# Tuning the density of Cd4SnTe2S3 (I4mm) by pressure

The question is at which pressure the density of Cd4SnTe2S3 (I4mm) reaches 6.040 g/cm³, within 0.010 g/cm³. I answer it with PET-OMat-S calculations in UPET. The set of settings I can compute is fixed to 0, 0.5, 1 and 1.5 GPa, and no other setting can be checked.

I begin with a run at 0.5 GPa and obtain 6.098 g/cm³. So far the value is too high. It is known that pressure raises the density. I therefore choose 0 GPa as the next setting and obtain 6.034 g/cm³. With 6.034 g/cm³ at 0 GPa, the target of 6.040 g/cm³ is met. I needed two runs.